**Tuning the mean nearest-neighbour distance of BaPd2AsP (P4/mmm) by biaxial strain in the (001) plane**

This search looks for the biaxial strain in the (001) plane that brings the mean nearest-neighbour distance of BaPd2AsP (P4/mmm) to 2.676 Å. A deviation of up to 0.001 Å is accepted. All runs use PBEsol in VASP. Calculations could be carried out at 0, +1, +2 and +3 % and at no other settings.

The first run, at 0 %, gives 2.658 Å. The value obtained so far is too low. Since stretching a crystal usually moves its atoms apart, the search moves to +2 %. This run gives 2.668 Å. A straight line through the last two runs reaches the target at about +3.6 %. The nearest available setting is +3 %. It gives 2.676 Å. The result falls within the tolerance. In total, the search took three runs.

For reference, every run from this screening is given below. The rows follow the order of execution.

| strain (%) | mean nearest-neighbour distance (Å) |
|---|---|
| 0 | 2.658 |
| 2 | 2.668 |
| 3 | 2.676 |